The goal is a change in volume per atom of −16.7 % for Lu2Ge2O5 (P-3m1), within 0.3 %. We change the pressure and calculate the change in volume per atom with PBEsol, using SIESTA 5.4.2. You can run the calculation at 3, 6, 9 and 12 GPa, but at no other setting.

Run 1 is at 6 GPa. We get −12.8 %.

The value is too high. We do not yet know the direction. A second run at 12 GPa gives −16.7 %. This is within the tolerance, so the search ends.